Target: a volume per atom of 23.4 Å³ within 0.3 Å³, among 12 crystals of space group R3m that contain sulfur. Each candidate is calculated in turn with AM05 in SIESTA 5.4.2.

Each candidate's mean atomic mass is known beforehand and listed below.

<table>
<tr><th>candidate</th><th>mean atomic mass (u)</th></tr>
<tr><td>MnCdSeS</td><td>69.59</td></tr>
<tr><td>Ca2SeSO2</td><td>37.20</td></tr>
<tr><td>Mg3Zn4Se5S2</td><td>56.67</td></tr>
<tr><td>CuBiS2</td><td>84.16</td></tr>
<tr><td>Be2SeSO2</td><td>26.84</td></tr>
<tr><td>Zn3Hg2Se3S2</td><td>89.84</td></tr>
<tr><td>CdHgS2</td><td>94.28</td></tr>
<tr><td>Mg2Zn3S5</td><td>40.51</td></tr>
<tr><td>Zn2SeS</td><td>60.45</td></tr>
<tr><td>MgZn4Se2S3</td><td>53.99</td></tr>
<tr><td>ZnCdSeS</td><td>72.21</td></tr>
<tr><td>Ga2CS</td><td>45.88</td></tr>
</table>

In earlier results for crystals of space group R3m that contain sulfur, the volume per atom is mostly larger where the mean atomic mass is higher. Candidates are chosen accordingly.

The search starts with MgZn4Se2S3, whose volume per atom comes out as 21.9 Å³.

Too low. Next is Zn2SeS, whose mean atomic mass is higher at 60.45 u, giving 20.9 Å³.

Contrary to the rule of thumb, the value for Zn2SeS departs from the target. Other factors than mean atomic mass matter, and the search goes on. To bring the value up, MnCdSeS with a higher mean atomic mass (69.59 u) is calculated next: 19.5 Å³.

With MnCdSeS, the result moves away from the target despite its mean atomic mass. The search proceeds. To bring the value up, Zn3Hg2Se3S2 with a higher mean atomic mass (89.84 u) is calculated next: 24.5 Å³.

A straight line through the last two results puts the target at a mean atomic mass of about 85.38 u. Of those left, CuBiS2 comes nearest (84.16 u) and gives 23.2 Å³.

With the result inside the tolerance of the target, this crystal is the one sought. The search took five runs.